Which of 12 crystals of four elements has a formation energy of −2.3400 eV/atom, within 0.1000 eV/atom, is determined by calculating the formation energy of one candidate at a time with PBEsol in CP2K 2026.2. For each candidate, the mean nearest-neighbour distance from earlier calculations is given in the following table.

```
candidate	structure	mean nearest-neighbour distance (Å)
Si4Ge2Pb3C5	Cm	2.09
Li2MoGeSe6	R-3	2.54
AlIn5As3P3	P3m1	2.55
Al2GaInO6	R3	1.92
Pt2Ir2Si3Ge	Pm	2.42
Al3GaAs2P2	Fmm2	2.41
Hf2SiPbO8	I-4m2	1.89
HfPbSbN	P3m1	2.44
Sr2ScTaO6	P4/mmm	2.12
Ba2TiSnO6	Pmm2	2.14
Hf2SiGeO8	I-4m2	1.77
CoPt3Si2Ge2	P4mm	2.48
```

Earlier results for crystals of four elements show that those with a larger mean nearest-neighbour distance mostly have a higher formation energy. This guides the choice of candidates.

Starting with Pt2Ir2Si3Ge, the calculated formation energy is −0.6580 eV/atom.

The result is too high. The next candidate therefore has a smaller mean nearest-neighbour distance: Si4Ge2Pb3C5, at 2.09 Å, which gives 0.5348 eV/atom.

The value for Si4Ge2Pb3C5 runs counter to the rule of thumb and moves away from the target. Factors other than the mean nearest-neighbour distance evidently contribute, and further candidates are examined. Since the value exceeds the target, the search moves to a smaller mean nearest-neighbour distance and takes Hf2SiPbO8 (1.89 Å). Its result is −2.5789 eV/atom.

From the last two results, a linear estimate locates the target at a mean nearest-neighbour distance of about 1.91 Å. Al2GaInO6, at 1.92 Å, is the closest candidate left and gives −2.3807 eV/atom.

The value is within the tolerance of the target, so this is the crystal that was looked for, and four runs were needed.